This problem asks for the strain along [010] under uniaxial stress that brings the mean nearest-neighbour distance of AlGa5P6 (Cm) to 2.360 Å, within 0.001 Å. Each run is a PBE calculation in VASP. Only the settings -3, -2, -1 and 0 % are available for the runs.

The initial calculation at 0 % yields 2.382 Å. The result so far is too high, and since stretching a crystal usually moves its atoms apart, the setting −1 % is the appropriate next step. It gives 2.375 Å.

Drawing a straight line through the last two points puts the target near −3.1 %. The next run is therefore made at −3 %, the nearest available setting, and gives 2.360 Å. This lies within the tolerance of the target value, and no further runs are needed.